Determination of the biaxial strain in the (0001) plane at which Li2Ta3NbAg2O12 (R3) attains a target density

The biaxial strain in the (0001) plane at which the density of Li2Ta3NbAg2O12 (R3) reaches 7.84 g/cm³, within 0.01 g/cm³, was sought by calculations at the PBEsol level with VASP. Runs are available at -1.6, -0.8, 0, +0.8 and +1.6 % only.

The starting point was +0.8 %, for which 7.62 g/cm³ was found. So far the result is too low. It is known that stretching a crystal usually lowers its density. Accordingly, -0.8 % is chosen as the next setting, and 7.77 g/cm³ is obtained. According to a straight line through the last two runs, the target lies at about -1.55 %. The closest setting available, -1.6 %, gave 7.84 g/cm³. This lies within the tolerance, and the search is ended.